We seek the pressure at which WAsI (P-6m2) has a lattice parameter c of 12.54 Å. A deviation of 0.01 Å is accepted. The lattice parameter c is calculated with PBE+D3(BJ), using VASP. Calculations are available only at the following settings: 0, 1, 2 and 4 GPa.

We begin at 0 GPa. The result is 12.73 Å. The current value is too high. We recall that pressure usually shortens the lattice parameters. This points to 1 GPa as the next setting, and the calculation gives 12.67 Å.

Drawing a straight line through the last two points, we expect the target near 3.2 GPa. The run at 4 GPa, the nearest setting, gives 12.54 Å. This is within the tolerance. No further run is needed.

The following table summarises the runs. The order is that in which they were carried out.

| pressure (GPa) | c (Å) |
|---|---|
| 0 | 12.73 |
| 1 | 12.67 |
| 4 | 12.54 |